## Crystals that contain iron: finding a crystal by its net spin moment per atom

We have 12 crystals that contain iron. We want one whose net spin moment per atom is 1.49 μB, give or take 0.07 μB. Candidates are calculated one by one with LDA in VASP. The geometries come from an earlier relaxation with PBE.

From earlier calculations we have the density of states near the Fermi level of all candidates. The table lists them.

```
candidate           DOS within 0.2 eV of the Fermi level (states/eV per atom)
FeAgPd6 (P4/mmm)                                                          1.1
FeCoB2 (Pmc2_1)                                                           0.7
Fe2Co3Ni3 (Pmmm)                                                          0.9
CrFeTe2 (Imm2)                                                            1.0
FePtB (Fmmm)                                                              0.8
Mn3Fe2Ni5 (P4/mmm)                                                        1.0
Nb2MnFe (P4/mmm)                                                          0.8
FeBC (P6_3mc)                                                             0.6
Fe4Co3Ni (Im-3m)                                                          1.2
FeMo (P4/mmm)                                                             0.9
FeNi3 (Pmmn)                                                              0.9
Fe2CoPt (Immm)                                                            1.1
```

We use a rule from earlier results for crystals that contain iron. A higher density of states near the Fermi level usually comes with a larger net spin moment per atom. This guides the choice. Start with FeNi3. The calculated net spin moment per atom is 1.10 μB. This is below the target. Next comes CrFeTe2, whose density of states near the Fermi level is higher: 1.0 states/eV per atom. It gives 1.45 μB. This is the crystal we were looking for.